### Selecting one of the crystals that contain niobium by its Young's modulus

We search 9 crystals that contain niobium for a Young's modulus of 145 GPa, within 10 GPa. Each candidate is calculated in turn with PET-OMat-S in UPET 0.3.1.

The table below lists the formation energy of each candidate from earlier calculations.

```
candidate           formation energy (eV/atom)
NbW2Mo (P4mm)                           -0.060
Nb5CN4 (I4/m)                           -0.884
TiNbSiGe (Cm)                           -0.401
TaNb4C5 (C2/m)                          -0.549
Ta2Nb2CrN5 (P-6m2)                      -0.996
TaNb3Bi2As2 (Cm)                        -0.111
Nb3Ni3Si2GeSn (Pm)                      -0.344
Nb4GeC3 (P6_3/mmc)                      -0.560
TiTaNb2N4 (P4mm)                        -1.162
```

Among crystals that contain niobium, earlier results link a higher formation energy to a lower Young's modulus in most cases. We use this to choose.

The first candidate is Nb5CN4. Its Young's modulus comes out at 310 GPa.

This is too high. A crystal with a higher formation energy is next: Nb3Ni3Si2GeSn, with -0.344 eV/atom. It gives 143 GPa.

This meets the target. Nb3Ni3Si2GeSn gives 143 GPa. The search took two runs.